The aim is to find the shear strain between [11-20] and [1-100] for which TaB2 (P6/mmm) has a maximum zone-centre phonon frequency without LO shift of 831 cm⁻¹, to within 1 cm⁻¹. Calculations with PBE, carried out in VASP 6.6.1, serve this purpose. For this purpose, computations are limited to the values 0, +1.12, +2.25 and +3.38 %.

An initial calculation at 0 % yields 802 cm⁻¹. The search began at the edge of the range of settings, where the computed value proved too low. All remaining candidates lie on a single side, and among them +1.12 % is examined next, with a result of 813 cm⁻¹. Drawing a straight line through the two most recent runs gives an estimate of about +3.0 %. Of the available settings, +3.38 % lies nearest, and the run there gives 831 cm⁻¹. The value falls within the accepted tolerance, which brings the search to an end after three runs.